# Which pressure gives the wanted Young's modulus for KBr (rock salt)

I look for the pressure that gives KBr (rock salt) a Young's modulus of 26.6 GPa, within 0.5 GPa. Method: PET-OMAD-S, run in UPET. I can only run the calculation at 0, 1.5, 3 and 6 GPa.

I begin with 0 GPa and get 20.0 GPa.

Since the first run sat at an extreme setting and gave too low a value, only one direction is left to search. The next run used 3 GPa. It gave 26.5 GPa. This is close enough to 26.6 GPa. The search ends after two runs.